## Crystals of four elements screened by effective electron mass

With PBEsol in VASP 6.6.1, 10 crystals of four elements are calculated one at a time until an effective electron mass within 0.03 mₑ of 0.13 mₑ is found.

For each candidate, the band gap is already available from previous calculations, as follows.

```
candidate   structure  band gap (eV)
GaAuSnS4          I-4           0.80
K2PtI3Br         Amm2           1.10
RbLiTa2O6        Pmm2           2.09
MgCd3Se2S2        R3m           0.82
TaNbH2O6          R-3           2.09
CsNa2CuS2        P4mm           0.46
NaScHf2O6        Pmm2           2.98
NaLi3PbO4         P-1           1.47
YScGa2N4           Pm           1.70
HfW2SnO10          Pm           1.64
```

Earlier work on crystals of four elements shows that a larger band gap is mostly found together with a larger effective electron mass, and this is used to direct the search.

1. The first candidate is TaNbH2O6, and its effective electron mass comes out at 0.53 mₑ.
2. Above target. Next: MgCd3Se2S2, smaller band gap (0.82 eV). Result: 0.11 mₑ.

The search stops at MgCd3Se2S2, whose result of 0.11 mₑ meets the target. Total: two runs.